Candidates: 9 single layers. Wanted: an ionisation energy of 6.7 eV, tolerance 0.1 eV. The ionisation energy is computed candidate by candidate with HISS in the unnamed plane-wave code. The input structures had been relaxed with HSE06+D3 first. For each candidate, the band gap is already known from earlier calculations. The values are:

```
candidate  band gap (eV)
GeSbTe3             1.39
SiS2                2.74
NbBr2O              2.34
YSiTe3              1.93
HfW2O8              6.21
Bi2Te3              1.49
CaCl2O4             5.72
ZrS3                2.42
Ga2SnI6             3.33
```

Earlier results for single layers show a trend. Those with a larger band gap mostly have a higher ionisation energy. This guides the choice of the next candidate.

ZrS3 is calculated first. It gives 7.0 eV. The result is above the target. YSiTe3 has a smaller band gap (1.93 eV) and is tried next. It gives 6.5 eV. By a straight line through the last two points, the target lies at a band gap of about 2.13 eV. The next pick is NbBr2O (2.34 eV), which gives 6.8 eV. This is the crystal the search was for. The search ends.